Among 8 films that contain gallium, we search for an electron affinity of 3.82 eV, with a tolerance of 0.03 eV. The electron affinity is calculated for one candidate after another, with HSEsol in the unnamed plane-wave code. The relaxation of the structures was done beforehand, with PBE. Below is the band gap of each candidate. These numbers are from earlier calculations.

| candidate | crystal structure | film | band gap (eV) |
|---|---|---|---|
| GaInAs2(11-20) | R3m | 4.2 Å | 2.17 |
| AlGa2In2As5(11-20) | R3m | 8.4 Å | 1.67 |
| LiGaTe2(11-20) | – | 11 Å, Te at the surface | 1.35 |
| GaIn2Sb2As(010) | Cm | 9.0 Å | 1.34 |
| Ga3SbAs2(11-20) | P3m1 | 4.2 Å | 1.87 |
| Li5Ga5Te8Se2(11-20) | – | 11 Å, Se at the surface | 1.43 |
| Al2Ga2InSb5(11-20) | R3m | 8.9 Å | 1.24 |
| Li5Ga5Te8S2(11-20) | – | 11 Å, S at the surface | 1.48 |

For films that contain gallium, earlier results show that the band gap and the electron affinity mostly move in opposite ways. So a larger band gap points to a smaller electron affinity. I chose candidates with this in mind.

1. The search begins with GaIn2Sb2As(010). Its electron affinity is 3.75 eV.
2. That value is too low. We move to a smaller band gap and take Al2Ga2InSb5(11-20), whose band gap is 1.24 eV. The result is 3.84 eV.

This is within the tolerance of the target. So this is the crystal we were looking for.